The task is to find a biaxial strain in the (0001) plane for MgAl2C2 (P-3m1). At that biaxial strain in the (0001) plane, the minimum direct gap should be 3.869 eV, within 0.010 eV. Calculations with HSE06@PBE in GPAW answer this. Before these calculations, the structures were relaxed. The method for that step was PBEsol. The settings at which a calculation may be performed are restricted to -1.2, 0, +1.2 and +2.4 %.

The first run is at +2.4 %. It gives 3.673 eV.

The first run used a setting at one end of the range. Its result was too low. Only settings on one side remain. The next run uses 0 %. It gives 3.866 eV. The target is 3.869 eV, and this is within the tolerance. We stop here.